Here we search for the strain along [001] under uniaxial stress that gives Ge3SnO8 (C2/m) a uniaxial stress of 2.9 GPa, within 0.3 GPa, using rigid-ion Morse in LAMMPS. Keep in mind that runs can be done at -1, -0.5, +0.5 and +1 % and nowhere in between.

The search begins at +0.5 %, which gives 1.5 GPa.

The current value is too low. Since more stretching needs more tensile stress, we choose +1 %, and the result is 2.9 GPa. The result is within the tolerance, so no more runs are needed. The search took two runs.